Among 8 crystals of space group Fm-3m, one with a density of 7.6 g/cm³, within 0.1 g/cm³, is sought. Calculations use HSE06 in VASP, one candidate per run.

For guidance, the already known mean atomic mass of the candidates is tabulated below.

```json
[
  {"candidate": "Rb2PtCl6", "mean atomic mass (u)": 64},
  {"candidate": "Cu3Sn", "mean atomic mass (u)": 77},
  {"candidate": "Ba2BiAsO6", "mean atomic mass (u)": 65},
  {"candidate": "Ba2TiNbO6", "mean atomic mass (u)": 51},
  {"candidate": "Ca2RuBiO6", "mean atomic mass (u)": 49},
  {"candidate": "Sr2NbAlO6", "mean atomic mass (u)": 39},
  {"candidate": "Sr2LuFeO6", "mean atomic mass (u)": 50},
  {"candidate": "Ba2ZrGeO6", "mean atomic mass (u)": 53}
]
```

For crystals of space group Fm-3m, earlier results show that those with a higher mean atomic mass mostly have a higher density. The next candidate is chosen on this basis. Ba2ZrGeO6 is calculated first. Its density is 6.8 g/cm³. To raise the value, a crystal with a higher mean atomic mass is taken: Rb2PtCl6, at 64 u. Its result is 3.7 g/cm³. The rule of thumb fails for Rb2PtCl6, whose result moved away from the target. The mean atomic mass is not the sole influence. Further candidates follow. To raise the value, a crystal with a higher mean atomic mass is taken: Cu3Sn, at 77 u. Its result is 8.9 g/cm³. The result is above the target, so the next candidate has a lower mean atomic mass: Ba2BiAsO6, at 65 u. It gives 7.6 g/cm³. This crystal satisfies the requirement, so no further candidates are checked. Total: four runs.